**Finding the biaxial strain in the (001) plane that gives ScAl4InN6 (Cm) the wanted strain normal to the plane**

The question was at which biaxial strain in the (001) plane the strain normal to the plane of ScAl4InN6 (Cm) reached 3.11 %, within 0.40 %. I answered it with calculations using CHGNet 0.3.0+D3(BJ) in the chgnet package. Only the settings -3, -1.5, +1.5 and +3 % were available for runs, so I could not check anything in between.

The starting point was +3 %, and the run there gave -3.78 %. The result so far was too low, and a crystal that is stretched in a plane usually gets thinner across it. That pointed to -1.5 % as the next setting, which gave 1.64 %. A linear estimate from the previous two points gave about -2.7 %. I ran the nearest available setting, -3 %, which gave 3.35 %. Since that was close enough to 3.11 %, no further runs were needed.